At which biaxial strain in the (001) plane does the strain normal to the plane of CoSi2 (fluorite) come to 1.3 %, within 0.2 %? Calculations with PET-OMAD-S in UPET are used to answer this. The available settings are limited to -1.5, -0.75, +0.75 and +1.5 %.

The first run, at −0.75 %, gives 0.8 %. So far the result is too low. It is known that a crystal that is stretched in a plane usually gets thinner across it. This points to −1.5 % as the next setting, and it gives 1.6 %. The results for −1.5 % and −0.75 % enclose 1.3 %, yet both fall outside the tolerance, and these two settings are neighbours. The best available result is therefore 1.6 %, from −1.5 %. On a straight line between the two, the target is reached at about −1.22 %.